LAK calculations in VASP, one candidate at a time, seek an effective hole mass of 1.79 mₑ (within 0.06 mₑ) among 11 crystals of space group P-4m2. The crystal structures were relaxed beforehand with PBEsol.

Earlier calculations give the following values of band gap for the candidates:

```json
[
  {"candidate": "ZrTiNi2Sn2", "band gap (eV)": 0.64},
  {"candidate": "ZrSiO4", "band gap (eV)": 2.99},
  {"candidate": "SiGe3", "band gap (eV)": 0.93},
  {"candidate": "ZnPbTe2", "band gap (eV)": 0.44},
  {"candidate": "CdPbSe2", "band gap (eV)": 1.23},
  {"candidate": "ZrHfGe2O8", "band gap (eV)": 3.88},
  {"candidate": "Zn2TeS", "band gap (eV)": 1.76},
  {"candidate": "Zn2SeS", "band gap (eV)": 2.73},
  {"candidate": "Zr3GeO8", "band gap (eV)": 1.75},
  {"candidate": "TiSiC2", "band gap (eV)": 1.08},
  {"candidate": "ScNbO4", "band gap (eV)": 2.40}
]
```

Among crystals of space group P-4m2, those with a larger band gap have mostly had a larger effective hole mass in earlier results, and the choice of candidates follows this.

The first candidate is Zn2SeS, with an effective hole mass of 0.38 mₑ. Too low, hence a larger band gap. ZrHfGe2O8, at 3.88 eV, gives 4.45 mₑ. A linear estimate from the last two results places the target near a band gap of 3.13 eV. The closest remaining candidate is ZrSiO4, at 2.99 eV, giving 1.82 mₑ. The target of 1.79 mₑ is met by ZrSiO4, with 1.82 mₑ, after three runs.